## Searching crystals that contain scandium for a wanted density of states near the Fermi level

The goal is to find, among 10 crystals that contain scandium, one with a density of states near the Fermi level of 2.042 states/eV per atom to within 0.050 states/eV per atom. We compute the density of states near the Fermi level candidate by candidate, using PBE in CP2K.

From earlier calculations we already know the mean nearest-neighbour distance of each candidate:

| candidate | mean nearest-neighbour distance (Å) |
|---|---|
| ScTaZnPt (P4mm) | 2.7995 |
| YSc (WC type) | 3.3795 |
| Sc3InB (Pm-3m) | 2.5370 |
| Sc2Cu3Ru3C2 (P4mm) | 2.1438 |
| ScTaC2 (R-3m) | 2.2433 |
| NaY2ScS4 (C2/m) | 2.6988 |
| Sc3NiC4 (Immm) | 1.8762 |
| Sc2SiGe (Amm2) | 2.6525 |
| Sc3Cd (P6_3/mmc) | 3.1624 |
| ScHf2Nb (Pmm2) | 3.0614 |

So for crystals that contain scandium, earlier results say the mean nearest-neighbour distance and the density of states near the Fermi level mostly rise together. A larger mean nearest-neighbour distance tends to mean a higher density of states near the Fermi level, and we pick on that basis.

Starting with Sc2Cu3Ru3C2, we get a density of states near the Fermi level of 0.434 states/eV per atom. The result lies below the target. The next candidate therefore has a larger mean nearest-neighbour distance, namely YSc at 3.3795 Å, and gives 2.020 states/eV per atom. This is the crystal that meets 2.042 states/eV per atom, and we stop.